A value of the share of In replaced by Al is looked for at which the density of In4Sb3As (P-43m) lies within 0.08 g/cm³ of 4.58 g/cm³. The calculations are done in VASP with PBEsol. It should be kept in mind that runs are possible at 0, 25, 50, 75 and 100 % and at no other settings.

The first run is made at 100 %, and a value of 4.12 g/cm³ is obtained.

The first run was made at an end of the range, and the value obtained was too low. Only the settings on one side therefore remain, so 50 % is tried next. It gives 4.99 g/cm³.

If a straight line is drawn through the last two results, the target is reached at about 74 %. The run is made at the nearest available setting, 75 %, and gives 4.58 g/cm³.

The difference from the target, 4.58 g/cm³, is now within the tolerance, so the search can be ended.